Pressure needed for a target lattice parameter a in Mg2CdSn5O8 (Pm)

At which pressure does Mg2CdSn5O8 (Pm) have a lattice parameter a of 7.9697 Å, within 0.0009 Å? To be answered by r2SCAN+D3(BJ) calculations in VASP 6.6.1. Runs are available only at 0, 2, 4 and 6 GPa.

Initial setting 4 GPa, result 7.9588 Å. The result is too low, and pressure usually shortens the lattice parameters. That points to 0 GPa, which was run next and gives 7.9721 Å. The results at 0 GPa and 4 GPa enclose the target, so 2 GPa is next. Result: 7.9674 Å. Neither 0 GPa nor 2 GPa gives a value within tolerance, although the target of 7.9697 Å lies between the two results and no setting exists between them. 2 GPa is nearer, at 7.9674 Å. Interpolated setting for the target: about 1.0 GPa.

Table of runs, in the sequence in which they were carried out:

```
pressure (GPa)   a (Å)
4               7.9588
0               7.9721
2               7.9674
```